For 14 crystals of space group P3m1, the task is to find one whose band gap equals 1.36 eV within 0.08 eV, by calculating the band gap of single candidates in Quantum ESPRESSO with PBEsol. The geometries were taken from an earlier relaxation with PBE. The candidates and their previously known mean atomic masses are as follows.

| candidate | mean atomic mass (u) |
|---|---|
| BeSiN2 | 16.28 |
| NbVC | 51.95 |
| W3MoB8 | 61.16 |
| GaIn2P3 | 65.38 |
| Al3AsP2 | 36.30 |
| SiGe4C3 | 44.33 |
| ScInN2 | 46.95 |
| InBN2 | 38.41 |
| MgZn3Se2S2 | 55.31 |
| Cd6Se5S | 91.78 |
| HfV2CN2 | 53.40 |
| YAl2BN4 | 26.21 |
| Hf3Mo3CN5 | 75.45 |
| GaIn5N6 | 60.66 |

Among crystals of space group P3m1, a higher mean atomic mass has mostly been found together with a smaller band gap in earlier results, and the search is guided accordingly. A first calculation for BeSiN2 gave a band gap of 2.74 eV. As the last result is too high, ScInN2, with a higher mean atomic mass (46.95 u), was calculated next and gave 1.34 eV. A suitable crystal has been found in ScInN2, with 1.34 eV, after two runs in total.